There are 12 point defects in crystals that contain arsenic to choose from. We want a change in volume per atom of -0.7 %, with a tolerance of 0.1 %. The unnamed code computes one candidate at a time with PBEsol. From earlier calculations we have the following distances to the site's neighbours.

| candidate | crystal structure | defect | mean distance to neighbours (Å) |
|---|---|---|---|
| Ca3Ag3SbAs2 | P-62m | Zn-doped, cell of 54 atoms | 3.135 |
| Al3In5As4P4 | Cm | Cd-doped, cell of 32 atoms | 2.570 |
| Ga3In2As5 | R3m | Si-doped, cell of 30 atoms | 2.392 |
| ZnGeAs2 | I-42d | Bi-doped, cell of 32 atoms | 2.745 |
| Al4Ga2Sb5As | P3m1 | Mg-doped, cell of 48 atoms | 2.731 |
| Al4SbAs3 | P-42m | 12.5% Si, +1.5% biaxial strain in the (001) plane | 2.504 |
| Ga2In5As5P2 | R3m | S-doped, cell of 42 atoms | 2.587 |
| Al2In5Sb3As4 | R3m | Ga-doped, cell of 42 atoms | 2.616 |
| MgSnAsP | I2_12_12_1 | Bi-doped, cell of 32 atoms | 2.737 |
| Al4Ga2As3P3 | P3m1 | Hg-doped, cell of 48 atoms | 2.509 |
| AlGa2In2As5 | R3m | Pb-doped, cell of 30 atoms | 2.723 |
| Ga3Sb2As | Cmc2_1 | 16.7% Si | 2.562 |

For point defects in crystals that contain arsenic, distances to the site's neighbours and changes in volume per atom mostly rise together in earlier results. So a larger distance to the site's neighbours points to a larger change in volume per atom. The choice follows this rule.

The search begins with Hg-doped Al4Ga2As3P3. It gives 0.7 %. The result lies above the target. So we move to a smaller distance to the site's neighbours. Si-doped Ga3In2As5, with 2.392 Å, gives -1.3 %. The linear estimate from the last two results is a distance to the site's neighbours of about 2.427 Å. The closest remaining candidate is Al4SbAs3 with 12.5% Si, with 2.504 Å. Its result is -0.6 %. This crystal meets the target of -0.7 %. The search stops here.